## Tuning the mean nearest-neighbour distance of C (diamond) through the shear strain between [001] and [110]

The question is at what shear strain between [001] and [110] the mean nearest-neighbour distance of C (diamond) equals 1.5159 Å, give or take 0.0010 Å. Each run is an LDA calculation in CP2K. Keep in mind that runs are restricted to 0, +1.12, +2.25 and +3.38 %.

A first run at 0 % comes out at 1.5303 Å. Too high on the first run, at the edge of the range. Only one direction is left to search. With +2.25 %, the result is 1.5162 Å. That is within the tolerance, so the search stops here.